Adjusting the pressure to reach a target mean nearest-neighbour distance in Mn5FeSn2 (Amm2)

Using PBEsol in the unnamed plane-wave code, I searched for the pressure at which the mean nearest-neighbour distance of Mn5FeSn2 (Amm2) equals 2.459 Å, within a tolerance of 0.002 Å. Please keep in mind that the runs are restricted to 0, 5, 10 and 15 GPa.

The calculation at 0 GPa, the first of the series, gave 2.482 Å. It is known that pressure usually brings the atoms closer together. As the value was too high, the next run used 5 GPa, and the result was 2.471 Å. A linear estimate based on the last two runs gives about 10.5 GPa, so I took the nearest available setting, 10 GPa. It gave 2.460 Å. As this is within the tolerance, no further runs were needed. The search took three runs in total.